The aim is to find, among 15 crystals of space group Cmmm, a crystal whose density is 8.489 g/cm³ to within 0.200 g/cm³. Each candidate is calculated in turn with SevenNet-l3i5 using SevenNet 0.13.0. The table below gives the mean atomic mass of each candidate, which is already available.

| candidate | mean atomic mass (u) |
|---|---|
| TaAl2 | 78.3 |
| Al2Mo | 50.0 |
| RuGeO4 | 39.6 |
| HfSi2SnO8 | 40.1 |
| TaRuO4 | 57.7 |
| NbRu3O8 | 43.7 |
| LuGaB4 | 48.0 |
| TiAl2 | 33.9 |
| RbBaFe4As4 | 74.6 |
| TiSnO4 | 38.4 |
| La4MgZnO8 | 55.2 |
| NiIr | 125.5 |
| IrWO4 | 73.3 |
| TiTeO4 | 39.9 |
| MoTe2O9 | 41.3 |

Among crystals of space group Cmmm, earlier results indicate that a higher mean atomic mass usually goes with a higher density. That trend is used to guide the search.

The search begins with TiTeO4, for which the density is 5.350 g/cm³.

The value falls short, so the next choice is TaRuO4, whose mean atomic mass of 57.7 u is higher. Its result is 8.386 g/cm³.

Since this meets the target value 8.489 g/cm³, the search is finished.